Search log for MnCoAs2 (Pmn2_1): which pressure gives a lattice parameter a of 3.3590 Å, with a tolerance of 0.0080 Å? Each point is a PBE calculation in GPAW. We can run at 0, 4, 8, 12 and 16 GPa, with nothing in between.

Starting point 0 GPa yields 3.4521 Å. Result too high at this point. It is known that pressure usually shortens the lattice parameters. Following that, 4 GPa was tried and gave 3.4014 Å. Drawing a straight line through the two latest results puts the target at about 7.3 GPa, so 8 GPa is used as the nearest available setting. Result: 3.3610 Å. This meets the tolerance. Search finished.